Crystals of four elements and the search for a wanted bulk modulus

This section searches 9 crystals of four elements for a bulk modulus of 141 GPa, with a tolerance of 4 GPa. We compute the bulk modulus of one candidate after another with PBE in SIESTA 5.4.2. Earlier calculations give the volume per atom of each candidate, as the following table lists.

| candidate | volume per atom (Å³) |
|---|---|
| GaInCdSe4 (I-4) | 28.5 |
| Mg4SiSnO8 (F-43m) | 10.9 |
| Hf2TiCN2 (P-3m1) | 11.4 |
| AlGaSbP (R3m) | 25.5 |
| SrPbS2O6 (Pm) | 15.1 |
| NiPtSiGe (Pmn2_1) | 14.8 |
| AlGaInSb3 (P3m1) | 32.6 |
| MgZnCd2Te4 (Cm) | 33.7 |
| Mg3Zn2CdSe6 (P3m1) | 26.8 |

The choice of the next candidate follows a trend seen in earlier results for crystals of four elements: a larger volume per atom mostly comes with a lower bulk modulus.

1. A first calculation, for Hf2TiCN2, returns 253 GPa.
2. We are above the target and move to AlGaSbP, whose volume per atom of 25.5 Å³ is larger. This gives 60 GPa.
3. Too low a value calls for a smaller volume per atom. With 15.1 Å³, SrPbS2O6 fits, and its calculation yields 54 GPa.
4. The rule of thumb fails for SrPbS2O6, whose result lies further from the target. The volume per atom therefore does not determine everything, and we carry on. We are below the target and move to NiPtSiGe, whose volume per atom of 14.8 Å³ is smaller. This gives 143 GPa.

This is the crystal the search looks for, and the search ends after four runs.